The question is at which biaxial strain in the (001) plane the volume per atom of SrTi2PbO6 (P4/mmm) reaches 11.975 Å³, within 0.030 Å³. Calculations with LDA in VASP 6.6.1 answer it. Calculations are available only at -2, -1, 0, +1 and +2 %, so the answer must be chosen from these settings.

In the first run, at 0 %, the value obtained is 11.635 Å³. It is known that stretching a crystal usually gives it more volume. The present value is too low, so the search moves to +2 % and obtains 11.954 Å³. This meets the target of 11.975 Å³ within the tolerance, and no further runs are needed.